Dependence of the mean nearest-neighbour distance of CsSnI3 (cubic perovskite) on strain along [001] under uniaxial stress

Target: a mean nearest-neighbour distance of 3.3841 Å ± 0.0010 Å for CsSnI3 (cubic perovskite). Parameter varied: strain along [001] under uniaxial stress. Method: r2SCAN, GPAW 26.7.0. Only the settings -2, -1, 0, +1 and +2 % are available for the calculations.

Starting at -2 %, the calculation yields 3.3506 Å. At this stage the result is too low, and stretching a crystal usually moves its atoms apart. Setting -1 % is therefore run next. It gives 3.3655 Å. The last two runs, joined by a straight line, place the target at about +0.2 %. At 0 %, the nearest setting available, the result is 3.3804 Å. The change was in the right sense but too small. A run further along, at +2 %, yields 3.3868 Å. Drawing a straight line through the two latest results puts the target near +1.2 %, so the next run is at +1 %. It gives 3.3836 Å. The result agrees with the target of 3.3841 Å to within the tolerance, so the search is complete after five runs.